The target is a shear modulus of 6.11 GPa, within 1.00 GPa. The candidates are 15 crystals of three elements. One candidate at a time is calculated with PBEsol in Quantum ESPRESSO.

Earlier calculations provide the volume per atom for all candidates. The table gives them.

| candidate | structure | volume per atom (Å³) |
|---|---|---|
| SrPbSe2 | P4/mmm | 29.13 |
| LiPF6 | R-3 | 11.15 |
| Hg2TeS | P-4m2 | 29.94 |
| Cr3GaO | Pm-3m | 10.81 |
| CdPb2S3 | P-3m1 | 23.47 |
| SnPb2S3 | P-3m1 | 24.96 |
| GaCuTe2 | I-42d | 26.86 |
| RbAgBr2 | P4/mmm | 30.73 |
| LaYS2 | P4/mmm | 22.52 |
| MgCuO2 | P-4m2 | 10.62 |
| Sr3BiP | Pm-3m | 36.85 |
| KLiS | P4/nmm | 20.87 |
| KNa3I4 | Pm-3m | 35.67 |
| Cs4SeS4 | P-43m | 36.56 |
| Sc4Sb3P | Pm-3m | 22.92 |

Earlier results for crystals of three elements show a trend. Those with a larger volume per atom mostly have a lower shear modulus. This guides the choice of candidate.

For MgCuO2, the first candidate, the shear modulus is 41.78 GPa. The value is too high. The search moves to a larger volume per atom. For KLiS, with 20.87 Å³, the result is 19.32 GPa. If the last two results are joined by a straight line, the target corresponds to a volume per atom of roughly 26.90 Å³. Among those not yet calculated, GaCuTe2 (26.86 Å³) is nearest, and the result is 26.46 GPa. The step to GaCuTe2 went the wrong way. The rule of thumb does not always hold. The volume per atom is one factor among others. A larger volume per atom is sought in the next candidate because the last result lies above the target. This leads to RbAgBr2, with 30.73 Å³, which gives 8.82 GPa. This is above the target. The next candidate should have a larger volume per atom. The choice is KNa3I4 (35.67 Å³), which gives 7.99 GPa. This is above the target. The next candidate should have a larger volume per atom. The choice is Cs4SeS4 (36.56 Å³), which gives 6.75 GPa. This crystal meets the target of 6.11 GPa. The search ends here.